# Screening crystals that contain tungsten for a specified formation energy

Which of 14 crystals that contain tungsten has a formation energy of -2.190 eV/atom, within 0.090 eV/atom? We calculate the formation energy with PBE in Quantum ESPRESSO, one candidate at a time. For every candidate the mean atomic mass is already known. The table gives it.

| candidate | structure | mean atomic mass (u) |
|---|---|---|
| VWO4 | P2/c | 50 |
| TiCo6W | P4/mmm | 73 |
| TaAl4W | Imma | 79 |
| WMo7N8 | P3m1 | 60 |
| TiNi3Ir3W | Pmm2 | 123 |
| CoPtW2P2 | Pmn2_1 | 114 |
| Li2CuW2O8 | P-1 | 44 |
| ZrWC2 | P4/mmm | 75 |
| NaNbWO6 | R3 | 44 |
| V3WO8 | Pmmm | 39 |
| WMo3 | Cmmm | 118 |
| MnWF6 | R-3 | 44 |
| NbWSi4 | C2/m | 65 |
| W3MoSi7Ge | I4mm | 76 |

Earlier results for crystals that contain tungsten show that those with a higher mean atomic mass mostly have a higher formation energy. This guides the choice of candidates.

For ZrWC2, our first candidate, the calculation yields -0.357 eV/atom. Since the result exceeds the target, the next candidate has a lower mean atomic mass. We take V3WO8 (39 u) and find -2.235 eV/atom. With this crystal the search reaches its goal. It takes two runs in all.